At which biaxial strain in the (001) plane does the density of NbW6 (C2/m) reach 16.914 g/cm³, to within 0.030 g/cm³? Calculations with PBE in VASP can answer that. Runs are possible at 0, +1, +2 and +3 %, and at no other settings.

The first run, at 0 %, gives 17.327 g/cm³. It is well established that stretching a crystal usually lowers its density. Given that the current value is too high, +2 % is the natural next choice, and it yields 16.921 g/cm³. That meets the target within the tolerance, so no further runs are needed.